Given 13 crystals of three elements, we look for one whose volume per atom equals 12.4 Å³ within 0.7 Å³, calculating candidates one by one with TM in VASP 6.6.1. Each candidate's mean atomic mass, known in advance, is given below.

| candidate | structure | mean atomic mass (u) |
|---|---|---|
| Li2SiTe3 | Imm2 | 70.8 |
| BaTiS3 | cubic perovskite | 56.3 |
| MgAuP | P4/nmm | 84.1 |
| LiInC | half-Heusler | 44.6 |
| Si2Bi2O7 | Fd-3m | 53.3 |
| SrBi2S6 | P-31m | 77.5 |
| SrPd2O6 | P-31m | 44.1 |
| AlAgO2 | R-3m | 41.7 |
| CaPbO3 | R-3 | 59.1 |
| Ta3WSi2 | Fmm2 | 130.5 |
| Ti7VC4 | R3m | 36.2 |
| KTaO3 | Cmmm | 53.6 |
| Cd3PbTe4 | Pm-3m | 131.9 |

For crystals of three elements, earlier results indicate that the volume per atom is mostly larger where the mean atomic mass is higher. The choice of candidates follows this trend. We begin with AlAgO2 and obtain 11.0 Å³. This is too low, so a crystal with a higher mean atomic mass is tried next: LiInC, whose mean atomic mass is 44.6 u. It gives 12.8 Å³. LiInC meets the target with 12.8 Å³. The search took two runs.